At what pressure does the lattice parameter c of CaMn2AsP (P3m1) come to 6.706 Å, within 0.010 Å? Calculations with r2SCAN+rVV10 in VASP answer this. Results are available solely for 0, 2, 4 and 8 GPa.

Initially, at 8 GPa, the value is 6.601 Å. With the current value too low, the search moves to 2 GPa, because pressure usually shortens the lattice parameters. This setting gives 6.777 Å.

A straight line through the last two runs reaches the target at about 4.4 GPa, and the nearest available setting, 4 GPa, gives 6.712 Å. As this lies within the tolerance, no further runs are needed. The search took three runs.